Searching crystals of space group Pmm2 that contain nitrogen for a chosen formation energy

Our goal is a formation energy of -0.479 eV/atom, within 0.020 eV/atom, among 10 crystals of space group Pmm2 that contain nitrogen. We compute the formation energy of one candidate after another with r2SCAN+D3(BJ) in VASP. From earlier calculations, each candidate has the following volume per atom:

```
candidate  volume per atom (Å³)
GaB3AsN3                 12.192
AlB3SbN3                 12.761
AlB3PN3                  11.364
InBN2                    13.453
Al4B4SbN7                12.990
GaB3PN3                  11.722
InB3PN3                  12.371
GaBN2                    11.826
Al4B4PN7                 12.156
AlB3AsN3                 11.880
```

For crystals of space group Pmm2 that contain nitrogen, earlier results link a larger volume per atom to a higher formation energy in most cases. We let this steer the search.

For Al4B4PN7, our first candidate, the formation energy is -0.765 eV/atom. The result falls short, so we pick Al4B4SbN7, whose volume per atom is larger at 12.990 Å³. We obtain -0.484 eV/atom. We find our crystal in Al4B4SbN7, with -0.484 eV/atom, after two runs.